Consider RbCl (rock salt). Calculations with MS2 in GPAW are used to find the pressure at which its volume per atom equals 35.0 Å³, to within 0.1 Å³. In this exercise the calculations can be carried out only at the settings 0, 0.5, 1 and 1.5 GPa, so the answer must be chosen from among these values.

At 0 GPa, the starting point, the result is 36.0 Å³. At this stage the value is too high. It is known that pressure lowers the volume per atom, and so the setting 0.5 GPa should bring the value closer to the target. The run gives 35.0 Å³. That is close enough to 35.0 Å³ to meet the tolerance, and the search is therefore finished.